Which biaxial strain in its plane gives GeSe (single layer) an ionisation energy of 4.2 eV? The tolerance is 0.1 eV. Runs with AM05 in SIESTA 5.4.2 settle this. Each run must use one of the settings -1.5, 0, +1.5 and +3 %.

The search starts at +1.5 %. The value there is 4.7 eV. The result is too high. A second point is needed to find the direction. At 0 % the value is 4.5 eV. A linear estimate from the last two runs puts the target near -2.2 %. The run is made at -1.5 %, the closest setting. The result is 4.3 eV. The result matches the target of 4.2 eV within the tolerance. The search stops after three runs.